This search determines the strain along [010] under uniaxial stress that brings the mean nearest-neighbour distance of TiClO (Pmmn) to 2.103 Å, within 0.001 Å. Calculations use r2SCAN+D3(BJ) and are performed in VASP 6.6.1. Runs are available only at the following settings: -2.25, -1.5, -0.75 and 0 %.

First run: setting -1.5 %, result 2.113 Å.

Because stretching a crystal usually moves its atoms apart, and the value obtained so far is too high, the search moves to -2.25 %. This run gives 2.103 Å. The search is terminated: the tolerance is satisfied after two runs.